## Locating a target minimum direct gap among crystals that contain nitrogen

Which of 11 crystals that contain nitrogen has a minimum direct gap of 0.9 eV, within 0.2 eV, was determined by calculating the minimum direct gap of the candidates one by one with LAK in VASP 6.6.1. The structures used here were obtained from a preceding relaxation with r2SCAN. The table below summarizes the mean atomic mass of the candidates, which was known prior to the search.

\begin{tabular}{lrr}
\hline
candidate & structure & mean atomic mass (u) \\
\hline
AlN & NiAs type & 20.49 \\
ScGaN2 & P3m1 & 35.67 \\
ScAlIn2N4 & I-4m2 & 44.70 \\
HfMoN2O2 & C2/m & 55.74 \\
Sc3Al2GaN6 & Amm2 & 28.55 \\
Al2Ga3InN6 & Pm & 38.50 \\
GaAlN2 & R3m & 31.18 \\
Y3Sc4N7 & Cm & 38.90 \\
Si5GeN8 & Cc & 23.22 \\
NbN & I4\_1md & 53.46 \\
YAl2Ga3N6 & P-4m2 & 36.34 \\
\hline
\end{tabular}

Candidates were selected with the help of earlier results for crystals that contain nitrogen, which show that a higher mean atomic mass mostly coincides with a smaller minimum direct gap.

The search was started with YAl2Ga3N6, giving 2.5 eV. A crystal with a higher mean atomic mass was required, since the result was too high. For ScAlIn2N4, with 44.70 u, the calculation yielded 2.0 eV. This result is too high, so a crystal with a higher mean atomic mass was chosen next: NbN, whose mean atomic mass is 53.46 u. It gave 1.0 eV. With this value, the crystal sought was found, and no further candidates were examined.